Which share of Si replaced by Ge gives TiTaSi4 (Amm2) the wanted lattice parameter b

We searched for the share of Si replaced by Ge that gave TiTaSi4 (Amm2) a lattice parameter b of 3.5444 Å, within 0.0009 Å. The calculations used r2SCAN in the unnamed code. The answer had to come from runs at 0, 5, 8.33 and 12.5 %. Those were the only settings allowed.

First we tried 12.5 %. That gave 3.5526 Å. The first run sat at the edge of the available settings, and its value came out too high. That left one side to search. 5 % came next and gave 3.5405 Å. The linear estimate from the last two runs was about 7.4 %. The nearest setting we could use was 8.33 %. There the value was 3.5448 Å. This lay within the tolerance of the target, so we stopped.